Target: a volume per atom of 31.9 Å³ for NaCl (rock salt), within 1.0 Å³. Setting: share of Na replaced by Cs. Method: PBEsol in SIESTA 5.4.2. Calculations are available only at 0, 25, 50, 75 and 100 %.

A first run at 50 % yields 34.4 Å³. This exceeds the target. A single run gives no direction. At 25 %, the result is 29.6 Å³. Results for 25 % and 50 % enclose the target of 31.9 Å³. These settings are neighbours, and both miss the tolerance. The best result is 29.6 Å³, for 25 %. Interpolating linearly gives an estimate of about 37 %.